**Matching a target surface energy among films that contain cobalt**

Using MEAM in LAMMPS 22 Jul 2025, we calculate the surface energy of 9 films that contain cobalt one after another until one reaches 1.99 J/m² within 0.03 J/m². Earlier calculations provide the mean nearest-neighbour distance for every candidate, as the following table shows.

```
candidate,crystal structure,film,mean nearest-neighbour distance (Å)
MnCoNi2(110),Pmmm,8.3 Å,2.46
Fe4CoNi2(0001),R-3m,5.7 Å,2.38
Fe5Co2(110),C2/m,3.8 Å,2.42
Al3CoNi2(10-10),P-3m1,14.0 Å,2.41
CoPd(110),Pmmm,4.2 Å,2.51
CoCu2(001),I4/mmm,16.8 Å,2.52
FeCo3(110),P4/mmm,7.1 Å,2.40
Co2Cu(100),I4/mmm,6.4 Å,2.43
Fe2Co(110),Cmme,3.5 Å,2.35
```

In earlier results for films that contain cobalt, the surface energy is mostly lower where the mean nearest-neighbour distance is larger. This guides which candidate we examine next.

The first candidate, CoCu2(001), gives 1.39 J/m². To bring the value up, we select Fe5Co2(110), whose mean nearest-neighbour distance of 2.42 Å is smaller, and obtain 2.35 J/m². The last two results place the target at a mean nearest-neighbour distance of about 2.46 Å on a straight line. Nearest among the remaining crystals is MnCoNi2(110) (2.46 Å), which gave 1.59 J/m². The straight line through the last two results meets the target at a mean nearest-neighbour distance of about 2.44 Å, so Co2Cu(100), with 2.43 Å, comes next. It gives 1.86 J/m². Search terminated without result. From the results so far and the search rule, the sought crystal should have a mean nearest-neighbour distance between 2.42 Å and 2.43 Å. None of the untried candidates falls in this interval. Closest value obtained: 1.86 J/m², for Co2Cu(100).